The density of BaSrZr2O6 (Imm2) is to be brought to 6.08 g/cm³, within 0.03 g/cm³. The required pressure is found by runs with r2SCAN, done in VASP. Calculations can be carried out at 0, 4, 8 and 16 GPa, and at no other settings.

At 0 GPa, a first value of 5.79 g/cm³ is obtained. 8 GPa is chosen next. The reason is that the current value is too low and pressure raises the density. The run at 8 GPa gives 6.06 g/cm³. This lies within the tolerance of the target. The search is finished after two runs.